We look among 13 crystals of three elements for a shear modulus of 60.14 GPa within 2.00 GPa, calculating one candidate after another with PET-OMAD-S in UPET. The table lists the volume per atom of every candidate, as known from earlier calculations.

```
candidate             volume per atom (Å³)
ZnSnP2 (I-42d)                        22.3
MgV2O6 (C2/m)                         13.1
LaPbS2 (P4/mmm)                       25.1
In2TeC (R-3m)                         19.9
CdHgS2 (Cm)                           25.0
LiZnP (half-Heusler)                  15.2
InAg6Au (P4/mmm)                      17.2
Li7SbO6 (R3)                           9.3
Cd4TeS3 (Cm)                          26.9
Rb3KBr4 (Pm-3m)                       39.0
LaSnPb2 (P4/mmm)                      28.6
TaNbN2 (Pmc2_1)                       12.7
YHfN2 (R-3m)                          12.6
```

For crystals of three elements, earlier results link a larger volume per atom mostly to a lower shear modulus. The next candidate is picked accordingly.

First: In2TeC, giving 29.40 GPa.

Too low. Next is MgV2O6, whose volume per atom is smaller (13.1 Å³). Result: 28.60 GPa.

MgV2O6 contradicts the rule of thumb, moving away from the target. The volume per atom is not all that counts, and the search goes on. To raise the result, Li7SbO6 is chosen, whose volume per atom is smaller (9.3 Å³). Its value is 60.26 GPa.

This crystal is therefore the answer, found after three runs.